Share of Ru replaced by Fe as a means of setting the lattice parameter a of RuSi (P2_13)

This study identifies, by calculation, the share of Ru replaced by Fe required for the lattice parameter a of RuSi (P2_13) to equal 4.710 Å within 0.001 Å. All runs use MACE-MPA-0 as implemented in MACE. Runs are available exclusively at 0, 3.12, 6.25 and 12.5 %, and no intermediate settings were examined.

An initial run at 3.12 % yields 4.716 Å. The value so far is above the target. To establish the direction of change, a second run is made at 6.25 %, returning 4.710 Å. The result agrees with 4.710 Å to within the tolerance, so the search ends here, after two runs in total.